### Pressure and the volume per atom of ZrHf (Cmmm)

For ZrHf (Cmmm), we look for the pressure at which the volume per atom equals 20.9 Å³ within a tolerance of 0.1 Å³. The answer is found by running PET-OMAD-S calculations in UPET at several settings. Runs can be carried out at 0, 1.5, 3 and 4.5 GPa and at no other settings.

The first run, at 0 GPa, gives 21.7 Å³.

The result up to here was too high. Given that pressure lowers the volume per atom, the appropriate next setting was 3 GPa, and it gave 21.0 Å³. This is within the tolerance of the target, so the search ended here after two runs.